For WO3 (P4/nmm), the strain along [110] under uniaxial stress is varied until the density equals 6.828 g/cm³ within 0.008 g/cm³. Each run is a PET-MAD-S 1.6 calculation in UPET. The accessible settings are limited to 0, +1, +2 and +3 %.

Run 1 at +3 %: 6.806 g/cm³.

The current value is too low. Since stretching a crystal usually lowers its density, the next run uses +1 %. It gives 6.888 g/cm³.

The last two runs, joined by a straight line, give an estimate of about +2.5 %. The next run is at +2 %, the nearest setting available, and gives 6.847 g/cm³.

The results for the adjacent settings +2 % and +3 % enclose 6.828 g/cm³, yet each lies outside the tolerance. The closest result belongs to +2 % and amounts to 6.847 g/cm³. Joining the two results by a straight line gives an estimate of about +2.5 % for the target.